At which share of B replaced by N does Hf2BO (R-3m) reach a density of 12.066 g/cm³, within 0.060 g/cm³? MACE-MPA-0 calculations in MACE 0.3.16 answer this. Runs can be made at 0, 25, 50 and 75 % only.

The first run, at 50 %, gives 12.988 g/cm³. The value exceeds the target. A second run at 25 %, to find the direction, gives 12.573 g/cm³.

Still short of the target, so the next run goes further, to 0 %, and gives 12.091 g/cm³. This matches 12.066 g/cm³ within the tolerance. The search ends after three runs.